At which biaxial strain in the (0001) plane does the mean nearest-neighbour distance of GaAlN2 (P3m1) come to 1.9279 Å, within a tolerance of 0.0009 Å? This is established through calculations with PBE using VASP 6.6.1. Results can be obtained at 0, +0.75, +1.5 and +2.25 %, and at no other settings.

At +1.5 %, the first run produces a value of 1.9331 Å. It is known that stretching a crystal usually moves its atoms apart. As the value at this stage is too high, the search proceeds to +0.75 %, which gives 1.9273 Å. The value falls within the accepted tolerance, which brings the search to an end after two runs. Interpolating between the calculated points, the target of exactly 1.9279 Å would be reached at approximately +0.828 %.